Finding the biaxial strain in the (0001) plane that gives ZnS (wurtzite) the density we want

Suppose we want the density of ZnS (wurtzite) to be 4.23 g/cm³, give or take 0.01 g/cm³. What biaxial strain in the (0001) plane is needed? Calculations with PBE+D3, using Quantum ESPRESSO, will tell us. We are limited to a fixed set of settings here, namely -2.4, -1.2, 0, +1.2 and +2.4 %, so no other values can be chosen.

A first run at -2.4 % returns 4.30 g/cm³. At the moment the value is too high. It helps to recall that stretching a crystal usually lowers its density. Following this, we choose -1.2 %, and the result is 4.23 g/cm³. That falls within the tolerance, and the search is complete.